## C (diamond): finding the right strain along [001] under uniaxial stress for a target mean nearest-neighbour distance

Looking for the strain along [001] under uniaxial stress that puts the mean nearest-neighbour distance of C (diamond) at 1.540 Å to within 0.001 Å, using LCBOP calculations in LAMMPS 22 Jul 2025. The available settings are limited to -3, -2, -1 and 0 %, and the answer must be sought among these.

We started at 0 % and got 1.544 Å. The value so far is too high. Since stretching a crystal usually moves its atoms apart, the next run uses -2 %, which gives 1.536 Å. Drawing a straight line through the last two points puts the target near -1.0 %. So next is -1 %: 1.540 Å. This falls within the tolerance of the target, and the search ends after three runs.